Finding the biaxial strain in the (001) plane that gives SiGe5N8 (Pm) a chosen band gap

The aim here is a band gap of 2.485 eV for SiGe5N8 (Pm), to within 0.020 eV, by adjusting the biaxial strain in the (001) plane. Each trial is a calculation with PBEsol in VASP 6.6.1. It helps to keep in mind that the calculations cover just -2.4, -1.2, 0, +1.2 and +2.4 %, and nothing beyond these settings.

The search opens at -1.2 %, with a result of 2.428 eV. The value is below the target, but from one run we cannot yet tell which way the setting should change. A second run at -2.4 % gives 2.481 eV. That result lies within the tolerance, and the search ends here, after two runs.